Using rVV10 in the unnamed plane-wave code, the formation energy is calculated for one candidate after another, in order to find which of 11 crystals that contain molybdenum reaches -0.34 eV/atom within 0.08 eV/atom. The table below lists the volume per atom of each candidate, as obtained in earlier calculations.

| candidate | structure | volume per atom (Å³) |
|---|---|---|
| VMoO5 | P4/n | 13.3 |
| TaMo2S6 | C2/m | 19.4 |
| ReMoSe3S | P3m1 | 20.3 |
| WMo3O12 | Pm | 12.9 |
| ReMo3S8 | Pmm2 | 18.5 |
| Mo3SnTe8 | Pm | 27.9 |
| NbW2MoSe8 | Pmm2 | 21.7 |
| WMo3Te4Se4 | P3m1 | 23.8 |
| WMoTe4 | P-6m2 | 26.6 |
| IrMoSe4 | P2/m | 21.7 |
| WMoTe4 | Pmma | 26.6 |

Earlier results for crystals that contain molybdenum show that those with a larger volume per atom mostly have a higher formation energy. This guides the choice of candidates. For NbW2MoSe8, the first candidate, the calculation gives -0.57 eV/atom. The result lies below the target. The next choice is therefore WMo3Te4Se4, whose volume per atom of 23.8 Å³ is larger. Its result is -0.33 eV/atom. This crystal is therefore the one sought, and the search ends.